**Tuning the maximum zone-centre phonon frequency without LO shift of TiGa (P4/mmm) by biaxial strain in the (001) plane**

The question addressed here is at which biaxial strain in the (001) plane the maximum zone-centre phonon frequency without LO shift of TiGa (P4/mmm) equals 196.18 cm⁻¹ to within 0.50 cm⁻¹. Calculations with SevenNet-0 in SevenNet are used to answer it. The available runs are restricted to the settings 0, +0.8, +1.6 and +2.4 %.

At 0 %, the first run yields 205.36 cm⁻¹. Because the initial run was made at the extreme setting and its value was too high, the search could continue in one direction only. At +1.6 % the value is 198.84 cm⁻¹. A linear estimate from the last two runs places the target near +2.25 %. The closest setting available, +2.4 %, yields 195.96 cm⁻¹. This lies within the tolerance, and the search is complete after three runs.

The runs described above are listed below in the order in which they were performed.

```
strain (%),"max. phonon at Γ, no LO shift (cm⁻¹)"
0,205.36
1.6,198.84
2.4,195.96
```